# The maximum zone-centre phonon frequency without LO shift across crystals that contain tungsten: a search for one value

Our goal is a maximum zone-centre phonon frequency without LO shift of 682.35 cm⁻¹, within 20.00 cm⁻¹, among 10 crystals that contain tungsten. We compute the maximum zone-centre phonon frequency without LO shift of one candidate after another with PET-OMAD-S in UPET.

The table lists the mean atomic mass of each candidate, which we already know.

```
candidate  structure  mean atomic mass (u)
NbW2CN2        P-6m2                 83.44
TiCuIrW         P4mm                121.87
NbW2CN2         Amm2                 83.44
ZrHfTa2W2       Pmma                166.55
TiRuWC         P-6m2                 86.20
NbW3Si8         P2/m                 72.43
TaW3O8          P2/m                 71.71
WMoSi4            P2                 65.36
TiWC           I-4m2                 81.24
Na2WSnO6         R-3                 44.45
```

Among crystals that contain tungsten, a higher mean atomic mass mostly goes with a lower maximum zone-centre phonon frequency without LO shift, according to earlier results. This guides our next pick. For ZrHfTa2W2, our first candidate, the maximum zone-centre phonon frequency without LO shift is 243.73 cm⁻¹. The result falls short, so we pick TiRuWC, whose mean atomic mass is lower at 86.20 u. We obtain 690.92 cm⁻¹. So this is the crystal we want. The search takes two runs in total.